This search finds the strain along [110] under uniaxial stress for which Cr4AlCuTe8 (F-43m) reaches a mean nearest-neighbour distance of 2.6663 Å, with a tolerance of 0.0008 Å. Runs use MACE-MPA-0 in MACE 0.3.16. Runs are possible only at -2.4, -1.2, 0, +1.2 and +2.4 %.

The search begins at 0 %, with a result of 2.6720 Å.

The value is too high. Since stretching a crystal usually moves its atoms apart, the next run uses -1.2 %, which gives 2.6667 Å.

The target is met within the tolerance, which ends the search.